# AlGaIn2O6 (P-6m2): pressure required for a target minimum direct gap

For AlGaIn2O6 (P-6m2), the aim is a minimum direct gap of 2.384 eV, within 0.020 eV, by adjusting the pressure. Each run is calculated with LDA in VASP 6.6.1. Runs could be performed at 0, 2, 4 and 8 GPa and at no other settings.

The search starts at 4 GPa, which gives 2.534 eV. The value exceeds the target, and the way to go is not yet known. A run at 2 GPa gives 2.457 eV. A linear estimate from the last two runs puts the target near 0.1 GPa. The closest setting available is 0 GPa, which gives 2.378 eV. The search ends at 0 GPa, whose value of 2.378 eV meets the target, after three runs.